The aim here is to find the biaxial strain in the (0001) plane at which the band gap of LiYPCl (R3m) reaches 2.070 eV, within 0.009 eV. This is done with calculations using PBE+D3(BJ) in GPAW 26.7.0. It should be kept in mind that runs are possible only at 0, +0.75, +1.5 and +2.25 %.

A first run is made at 0 %, and it gives 1.887 eV. Since the first result was too low and it came from the setting at the very end of the range, the search had to move in the only direction left. This led to +0.75 %, which gave 1.951 eV. The last two results suggest, using a straight line, that the target lies at about +2.14 %. The run at +2.25 %, the nearest available setting, gives 2.065 eV. The result is within the tolerance, so the search is complete after three runs.